The question for CdHgSeS (P3m1) is at which biaxial strain in the (0001) plane its volume per atom reaches 27.39 Å³, within 0.05 Å³. We are answering it with r2SCAN calculations in VASP. Runs are only possible at -2.4, -1.6, -0.8 and 0 %.

First up is the run at 0 %, which gives 27.52 Å³.

So far the result is too high. Since stretching a crystal usually gives it more volume, we moved to -1.6 % next, and that gave 27.05 Å³.

A straight line through the last two runs reaches the target at about -0.44 %. The nearest setting we can use is -0.8 %, which gives 27.29 Å³.

We have run out of settings to try. -0.8 % and 0 % sit next to each other and their results straddle 27.39 Å³, but neither is close enough. The better of the two is -0.8 %, giving 27.29 Å³. A linear estimate places the target near -0.45 %.